Screening crystals of space group P3_121 for a target mean nearest-neighbour distance

r2SCAN+rVV10 calculations in VASP, one candidate at a time, are used to find which of 8 crystals of space group P3_121 reaches a mean nearest-neighbour distance of 2.75 Å within 0.04 Å.

For guidance, the mean atomic mass of each candidate is listed:

```
candidate,mean atomic mass (u)
B2O3,13.92
Te,127.60
B2Se3,51.71
HgTe,164.09
CdTe,120.00
B2S3,23.56
HgO,108.29
S,32.06
```

Among crystals of space group P3_121, a higher mean atomic mass has mostly gone with a larger mean nearest-neighbour distance in earlier results, and this guides the search. HgO is tried first, with a mean nearest-neighbour distance of 2.07 Å. To raise the result, the next candidate has a higher mean atomic mass: HgTe at 164.09 u, yielding 2.73 Å. This crystal fulfils the requirement, and the search is complete after two runs.